## Identifying a crystal with a set elastic constant C12 among crystals of four elements

One at a time, 9 crystals of four elements are calculated with PET-OMat-S in UPET until one gives an elastic constant C12 of 145 GPa within 5 GPa.

From earlier calculations, the mean nearest-neighbour distance of every candidate is already known and is given in the following table.

```
candidate   structure  mean nearest-neighbour distance (Å)
GeSnTeSe          R3m                                 2.86
TiMnAl2O6          R3                                 1.91
Zr3Hf3C2N2        R-3                                 2.27
In2CoNiCu2      P-6m2                                 2.56
Sc2FeBiO6          R3                                 2.08
Na2Ta3MnO8        R3m                                 2.09
AlNi4CuSe8      F-43m                                 2.42
HfTi2CN2         P3m1                                 2.17
Ge3TeSeS         P3m1                                 2.69
```

Guided by earlier results for crystals of four elements, in which a larger mean nearest-neighbour distance mostly accompanies a lower elastic constant C12, the search picks candidates accordingly.

1. We begin with AlNi4CuSe8, obtaining 66 GPa.
2. Next is Sc2FeBiO6, whose mean nearest-neighbour distance of 2.08 Å is smaller. Its result is 132 GPa.
3. A smaller mean nearest-neighbour distance is needed, and TiMnAl2O6 (1.91 Å) is calculated next, returning 146 GPa.

With this, the crystal sought is found after three runs.